For NaAlH2CO5 (Imma), we seek the strain along [001] under uniaxial stress at which the transverse strain comes to 0.41 % within 0.07 %, using PET-OMat-S calculations in UPET. Calculations are available only at -2, -1, +1 and +2 %, so the answer must be chosen from these settings.

The first run, at +2 %, gives -0.69 %. Because a crystal that is stretched in one direction usually shrinks across it, a value that is too low calls for a move to -1 %. That setting gives 0.36 %. This agrees with the target of 0.41 % within the tolerance, so the search ends after two runs.